Using LDA in CP2K, I calculate the density of 16 crystals that contain yttrium one at a time until one reaches 4.9 g/cm³ within 0.1 g/cm³.

I start from the known mean atomic mass of the candidates, listed here.

| candidate | mean atomic mass (u) |
|---|---|
| YAlN2 (C2/m) | 35.98 |
| YScIn2N4 (R-3m) | 52.44 |
| YAl2GaN4 (P-42m) | 33.58 |
| Y2GaInO6 (P-6m2) | 45.83 |
| Y2ScGaN4 (R-3m) | 43.56 |
| Y2GaInSe6 (P-6m2) | 83.62 |
| Y2InN3 (I4/mmm) | 55.78 |
| YGaCu2S4 (I-4) | 51.75 |
| YScS2 (P4/mmm) | 49.50 |
| Y2VAsO8 (I-4m2) | 35.97 |
| La3YAs4 (Pm-3m) | 100.67 |
| YScAl2N4 (R-3m) | 30.48 |
| LaYTe6 (Amm2) | 124.18 |
| YSbTe4 (P-6m2) | 120.18 |
| YAl4BN6 (P3m1) | 24.31 |
| Y2Ge2Te5 (P-3m1) | 106.79 |

Earlier results for crystals that contain yttrium show that those with a higher mean atomic mass mostly have a higher density. I use this to choose the next candidate.

First I calculate Y2Ge2Te5 and get 6.1 g/cm³. Above the target. A crystal with a lower mean atomic mass comes next, Y2InN3 with 55.78 u, giving 6.9 g/cm³. The rule of thumb fails for Y2InN3: its result is further from the target. So the mean atomic mass does not settle it, and I keep searching. Since the result is too high, YScAl2N4 is chosen next for its lower mean atomic mass of 30.48 u. The result is 4.9 g/cm³. This crystal meets the target, and I end the search.